Goal: find the share of Ge replaced by Si at which Ti2WGe6 (C222) has a volume per atom of 13.88 Å³ within 0.08 Å³, using PBEsol calculations in VASP. At settings other than 0, 33.3, 50, 83.3 and 100 %, no runs can be done.

The search begins at 0 %, with a result of 15.20 Å³. Too high: that was the outcome of the first run, made at the end of the available range. With the search now confined to one side, 33.3 % is tried next and gives 14.66 Å³. From the last two results, a straight line suggests roughly 81 %. The nearest choice is 83.3 %, which gives 13.86 Å³. The target of 13.88 Å³ is met within the tolerance, and the search is complete after three runs.